**Target minimum optical phonon frequency of TaN (NiAs type): search over biaxial strain in the (0001) plane**

The minimum optical phonon frequency of TaN (NiAs type) is to reach 154.1 cm⁻¹, within 0.6 cm⁻¹, by choice of the biaxial strain in the (0001) plane. Runs use optB88-vdW in CP2K. The available settings are limited to -4.5, -3, -1.5 and 0 %.

The search starts at 0 %, with a result of 142.5 cm⁻¹. Because the first run, at the end of the range, already came out too low, the search moves to the remaining side and continues with −3 %: 151.2 cm⁻¹. A linear estimate through the last two results gives about −4.0 %. Nearest available is −4.5 %: 154.4 cm⁻¹. This is within the tolerance. The search is complete after three runs.